### Determination of the biaxial strain in the (010) plane that yields a prescribed volume per atom in Na4ZrCO6 (C2)

The biaxial strain in the (010) plane at which the volume per atom of Na4ZrCO6 (C2) reaches 14.726 Å³, within 0.020 Å³, is sought here by calculations with PET-OMat-S in UPET. The settings considered here are restricted to -1.5, 0, +1.5 and +3 %.

A first calculation at +3 % gives 15.006 Å³. It is known that stretching a crystal usually gives it more volume. With the current value too high, the calculation was therefore repeated at 0 %, which yielded 14.722 Å³. The result is therefore sufficiently close to the target of 14.726 Å³, and no further runs were needed.